Selecting from crystals that contain tin a crystal with a wanted net spin moment per atom

Exercise: which of 11 crystals that contain tin has a net spin moment per atom of 0.280 μB, within 0.050 μB? The net spin moment per atom is calculated with rSCAN in VASP, one candidate at a time. Structures: relaxed with PBEsol before the calculations reported here. Below, density of states near the Fermi level for each candidate, taken from earlier calculations.

```
candidate   structure  DOS within 0.2 eV of the Fermi level (states/eV per atom)
VSiSnC           P3m1                                                       0.34
TiSiSnC          Pmm2                                                       0.42
MnAl2ReSn2      P-4m2                                                       0.28
VSnS4            Cmmm                                                       0.29
CoNiSn           P3m1                                                       0.55
Mn6SiSnC2      P4/mmm                                                       1.03
MnNi2Sn       Heusler                                                       0.50
HfCo2Sn       Heusler                                                       0.18
Mn3Sn          I4/mmm                                                       0.48
Mn6AlSnC2      P4/mmm                                                       0.72
RuSnPb2O6      P4/mmm                                                       0.20
```

For crystals that contain tin, earlier results show that those with a higher density of states near the Fermi level mostly have a larger net spin moment per atom, so the choice follows density of states near the Fermi level.

First, Mn6SiSnC2. Its net spin moment per atom comes out as 1.390 μB.

To bring the value down, we choose a lower density of states near the Fermi level. Mn3Sn has 0.48 states/eV per atom and gives 0.281 μB.

Its value matches 0.280 μB within the tolerance, so this is the crystal looked for.